Setting the density of ZnCd3O4 (P-43m) by adjusting the share of Cd replaced by Ca

This search targets a density of 4.01 g/cm³ (within 0.20 g/cm³) for ZnCd3O4 (P-43m) by varying the share of Cd replaced by Ca. All runs use MACE-MPA-0 in MACE 0.3.16. I could only run calculations at 0, 33.3, 66.7 and 100 %, so the answer is restricted to these settings.

My first run, at 100 %, gives 3.10 g/cm³. My first result, obtained at one limit of the settings, was below the target. With only one direction left to explore, I ran 33.3 % next and obtained 5.13 g/cm³. A straight line through the last two runs reaches the target at about 70 %. The nearest available setting is 66.7 %, which gives 4.11 g/cm³. This matches the target of 4.01 g/cm³ within the tolerance, so I stopped the search after three runs.